The question here is at which biaxial strain in its plane the maximum zone-centre phonon frequency without LO shift of MgCl2 (single layer) reaches 402.1 cm⁻¹, within 0.7 cm⁻¹. We answer it with LDA calculations in GPAW. Keep in mind that calculations can be run only at -0.5, 0, +0.5 and +1 %, so the answer has to be one of these settings.

A first run at 0 % yields 407.0 cm⁻¹. This is too high, and one run does not tell us which way to go, so a second run is made at −0.5 %. It gives 411.4 cm⁻¹. A linear estimate from the last two runs puts the target near +0.56 %. We run at +0.5 %, the closest setting available, and get 402.5 cm⁻¹. With 402.5 cm⁻¹ at +0.5 %, the target is met after three runs.